Here we search for the pressure that brings the lattice parameter a of Ti3Cu5Mo2 (P3m1) to 2.674 Å within 0.004 Å, using PBEsol in VASP 6.6.1. Keep in mind that runs are possible only at 0, 5, 10 and 15 GPa.

At 15 GPa, the starting point, the result is 2.597 Å. At this point the value is too low. Recall that pressure usually shortens the lattice parameters. Following this, we move to 5 GPa, which gives 2.645 Å.

From the last two runs, a straight line suggests −1.0 GPa. We take the nearest available setting, 0 GPa, and obtain 2.673 Å. That is within the tolerance, and the search ends here.